The question is at which biaxial strain in the (001) plane the strain normal to the plane of IrRuSiGe (P4mm) reaches -1.08 %, within 0.10 %. We answer it with PBEsol calculations in VASP 6.6.1. Any run has to use one of -1, -0.5, +0.5 and +1 %. Settings in between are not available.

The first run, at -0.5 %, gives 0.55 %.

The current value is too high, and a crystal that is stretched in a plane usually gets thinner across it. So the next run uses +1 %. The result is -1.14 %. The result matches -1.08 % within the tolerance, which ends the search after two runs.